**Looking for the biaxial strain in the (001) plane that gives InP (zinc blende) the wanted band gap**

Goal for InP (zinc blende): find the biaxial strain in the (001) plane at which its band gap reaches 0.96 eV, within 0.02 eV. We calculate this with r2SCAN in GPAW. Before these calculations, all structures had been relaxed with PBEsol. The available settings are limited to -1.2, 0, +1.2 and +2.4 %, and the answer must be sought among these.

Run 1 at 0 % gives 1.09 eV. Too high so far. To see which direction helps, a second run at +2.4 %: 0.81 eV. The linear estimate says about +1.1 %. We ran the nearest available setting, +1.2 %, and got 0.95 eV. This falls within the tolerance of the target, and the search ends after three runs.

To keep track, the runs just described are listed here in the order they were made.

| strain (%) | band gap (eV) |
|---|---|
| 0 | 1.09 |
| 2.4 | 0.81 |
| 1.2 | 0.95 |